The question is this. Which of 11 films with (10-10) faces has an ionisation energy of 4.9 eV, within 0.1 eV? The ionisation energy is calculated for one candidate at a time, with HSE06@PBE in GPAW 26.7.0. A prior relaxation with PBE provided the crystal structures.

We begin with known results. Earlier calculations provide the band gap of each candidate, as listed below.

```
candidate          crystal structure                    film  band gap (eV)
SiGe3(10-10)                  P6_3mc         7.0 Å, H-capped          1.663
CaLiAs(10-10)                  P-62m                   6.2 Å          1.061
HgTe(10-10)                   P3_121                   6.8 Å          1.204
MgCd2Se3(10-10)               P6_3mc                   7.5 Å          2.385
GaP(10-10)                  wurtzite                   6.7 Å          2.301
GaInS3(10-10)                    R32                   7.4 Å          2.228
GaIn5P6(10-10)                  P31m                   6.2 Å          1.808
Li4ICl3(10-10)                     –  14 Å, I at the surface          4.335
Mg6Te2SeS3(10-10)               P31m                   6.4 Å          3.437
CsTlI2(10-10)                  P-3m1                   9.0 Å          3.725
Al5GaAs6(10-10)                 P31m                   6.1 Å          1.552
```

Earlier results for films with (10-10) faces show a pattern. Those with a larger band gap mostly have a higher ionisation energy. This guides the choice of candidates. The first candidate is CsTlI2(10-10). Its ionisation energy comes out as 6.1 eV. The result lies above the target. We therefore turn to a crystal with a smaller band gap: MgCd2Se3(10-10), at 2.385 eV. Its value is 6.4 eV. Contrary to the guide, MgCd2Se3(10-10) took us further from the target. Evidently the band gap does not decide everything. We go on. Result too high. Moved to a smaller band gap with CaLiAs(10-10) (1.061 eV): 3.4 eV. The last two results define a straight line. It reaches the target at a band gap of about 1.723 eV. Among those left, SiGe3(10-10) is closest, at 1.663 eV, and gives 4.9 eV. The search is complete after four runs. This is the crystal sought.